# Search among crystals of space group I4/mmm for a target effective electron mass

Which of 12 crystals of space group I4/mmm has an effective electron mass of 0.59 mₑ, within 0.02 mₑ? The effective electron mass is calculated with PBEsol in VASP 6.6.1, one candidate at a time. The minimum direct gap of each candidate, known from earlier calculations, is listed below.

| candidate | minimum direct gap (eV) |
|---|---|
| Cs2CdCl4 | 3.602 |
| Sr5Se4O | 1.744 |
| Cd4CCl4 | 1.111 |
| Ba2ZnH6 | 2.272 |
| Bi2SO2 | 1.595 |
| Mg2ZnO3 | 3.318 |
| Ba3PtO4 | 1.744 |
| La2TeS2 | 1.125 |
| Cs2Sn2BrCl5 | 0.400 |
| Rb2Li2Br2O | 2.095 |
| ZrPb2O4 | 1.848 |
| K2SnF4 | 2.237 |

Within crystals of space group I4/mmm, earlier results show minimum direct gap and effective electron mass mostly rising together, a larger minimum direct gap with a larger effective electron mass. This guides the search.

First candidate: K2SnF4. Its effective electron mass comes out as 0.93 mₑ. The value lies above the target, so Cd4CCl4 is chosen for its smaller minimum direct gap, 1.111 eV. It yields 0.13 mₑ. The value lies below the target, so Rb2Li2Br2O is chosen for its larger minimum direct gap, 2.095 eV. It yields 0.35 mₑ. After three runs, no crystal was found. The results so far and the guiding rule place the minimum direct gap of the wanted crystal between 2.095 eV and 2.237 eV. None of the remaining candidates lies in this interval. The nearest value was that of Rb2Li2Br2O, 0.35 mₑ.